We searched among 10 crystals of space group P-62c for one with a maximum atomic spin moment of 4.2 μB, within 0.3 μB, calculating the maximum atomic spin moment with PBE+U in VASP 6.6.1 for one candidate at a time. For each candidate, the volume per atom obtained in earlier calculations is given in the table below.

| candidate | volume per atom (Å³) |
|---|---|
| CsK2Cr2F9 | 17.5 |
| Gd3Ge4Sn | 23.6 |
| BaBe2FeO4 | 12.5 |
| CsK2Mn2F9 | 17.7 |
| Gd3Si3Ge2 | 21.1 |
| K3V2F9 | 16.4 |
| Eu3Si3Ge2 | 25.2 |
| Sr3V2PbO9 | 15.0 |
| Sr3CaV2O9 | 14.0 |
| K3Fe2F9 | 16.0 |

Earlier results for crystals of space group P-62c link a larger volume per atom to a larger maximum atomic spin moment in most cases, and this tendency served as a guide in choosing among them. The first candidate, CsK2Cr2F9, gives a maximum atomic spin moment of 2.9 μB. The value falls short of the target, and we therefore selected Gd3Si3Ge2, whose volume per atom of 21.1 Å³ is larger. Its calculation gives 6.9 μB. A straight line through the last two results puts the target at a volume per atom of about 18.7 Å³. Of the candidates left, CsK2Mn2F9 comes nearest, with 17.7 Å³. It gives 4.0 μB. With agreement within the tolerance, this crystal is the one sought, found after three runs.